Searching crystals of space group Immm for a target density

Which of 14 crystals of space group Immm has a density of 3.866 g/cm³, to within 0.200 g/cm³? Calculations with PBE in VASP, one candidate at a time, answer this. For every candidate, the mean atomic mass is known in advance and is listed below.

\begin{tabular}{lr}
\hline
candidate & mean atomic mass (u) \\
\hline
AgPtC2N2 & 59.2 \\
IrSi2Ge2 & 78.7 \\
Be2Cd & 43.5 \\
Si2N & 23.4 \\
Ba2BiSb2 & 145.4 \\
Li2B & 8.2 \\
YSe2 & 82.3 \\
Sn2As2Te & 103.0 \\
ScGa5S & 60.8 \\
Si5Ge & 35.5 \\
Ga2SnO2 & 58.0 \\
Li3BH6 & 3.8 \\
Y2Be2N & 42.0 \\
Hf2H5 & 51.7 \\
\hline
\end{tabular}

Among crystals of space group Immm, a higher mean atomic mass has mostly gone with a higher density in earlier results. We use this to choose the next candidate.

Starting with YSe2, the result is 5.264 g/cm³. Since the value is too high, a crystal with a lower mean atomic mass comes next. That is AgPtC2N2, at 59.2 u, and it yields 6.743 g/cm³. The result for AgPtC2N2 has moved away from the target, against the rule of thumb, so the mean atomic mass is clearly not all that counts. The search continues. Since the value is too high, a crystal with a lower mean atomic mass comes next. That is Li3BH6, at 3.8 u, and it yields 0.764 g/cm³. The linear estimate from the last two results is a mean atomic mass of about 32.5 u. The closest remaining candidate is Si5Ge, at 35.5 u, which gives 3.734 g/cm³. The result meets the target of 3.866 g/cm³, so this is the crystal we wanted.